At which biaxial strain in the (100) plane does the volume per atom of Sc3Al2GaN6 (Amm2) reach 12.18 Å³, to within 0.04 Å³? We answer this with PET-OMat-S+D3(BJ) calculations in UPET 0.3.1. Runs are possible only at the following settings: -2.4, -1.2, 0, +1.2 and +2.4 %.

Our first run is at 0 %. It yields 11.80 Å³. Because stretching a crystal usually gives it more volume, a value that is too low calls for +1.2 % next. This run gives 11.98 Å³. From the last two runs, a linear estimate places the target at about +2.5 %. At +2.4 %, the nearest available setting, we obtain 12.17 Å³. This is within the tolerance, so the search ends here.